Goal: an entropy at 298 K of 28.23 J/(K·mol of atoms) ± 0.30 J/(K·mol of atoms) for CaF2 (fluorite), by varying the share of Ca replaced by Cd. Calculations: PET-OMAD-S, UPET 0.3.1. The search is restricted to the settings 0, 25, 50, 75 and 100 %.

Start at 75 %, which gives 27.15 J/(K·mol of atoms). Too low, and one run shows no direction, so a second run follows at 25 %: 24.59 J/(K·mol of atoms).

A linear estimate puts the target at about 96 %, so 100 % is next and gives 28.25 J/(K·mol of atoms). This is within the tolerance of the target, so the search ends.

The table lists every run above in order of execution.

| share replaced (%) | entropy at 298 K (J/(K·mol of atoms)) |
|---|---|
| 75 | 27.15 |
| 25 | 24.59 |
| 100 | 28.25 |